## Which pressure gives ZrInCu2 (Heusler) the Grüneisen parameter we want?

The task is to find the pressure at which ZrInCu2 (Heusler) has a Grüneisen parameter of 1.90, within 0.01. I use PBEsol in VASP 6.6.1 for the calculations. I can only run the calculations at 0, 2, 4, 6 and 8 GPa, so the answer must be picked from these settings.

I start at 4 GPa and get 1.86. Since the result is too low and one run shows no direction, I add a run at 8 GPa. It gives 1.80. According to a linear estimate from the last two runs, about 1.3 GPa should hit the target. The nearest available choice is 2 GPa. It yields 1.90. Close enough: the search finishes here, after three runs in total.